Calculations with PBEsol in GPAW are used to find which of 14 crystals of space group Cmmm has a formation energy of -1.7612 eV/atom. Candidates are taken one by one, and a deviation of up to 0.1000 eV/atom is accepted. Previous calculations provide the mean nearest-neighbour distance for all candidates:

| candidate | mean nearest-neighbour distance (Å) |
|---|---|
| Li6ICl5 | 2.520 |
| ScNbO4 | 1.988 |
| Fe9PtSn2 | 2.597 |
| NbMoS4 | 2.381 |
| Al4NiIr2Ru | 2.544 |
| SrPd4Pt | 2.740 |
| TiSnO4 | 1.981 |
| In3CoNi2 | 2.571 |
| TiCoNi2Si8 | 2.344 |
| Ba3ZrTi2O9 | 2.152 |
| NbSnO4 | 2.031 |
| GaIn3Se4 | 2.855 |
| TaCr | 2.591 |
| NbMo3 | 2.701 |

In crystals of space group Cmmm, as earlier results show, the formation energy mostly rises with the mean nearest-neighbour distance: a larger mean nearest-neighbour distance goes with a higher formation energy. This guides the search.

First comes Ba3ZrTi2O9, with a formation energy of -3.2421 eV/atom.

The value lies below the target, so the next candidate needs a larger mean nearest-neighbour distance. Li6ICl5, with 2.520 Å, gives -1.7606 eV/atom.

That matches the target of -1.7612 eV/atom, so this is the crystal sought. The search stops here.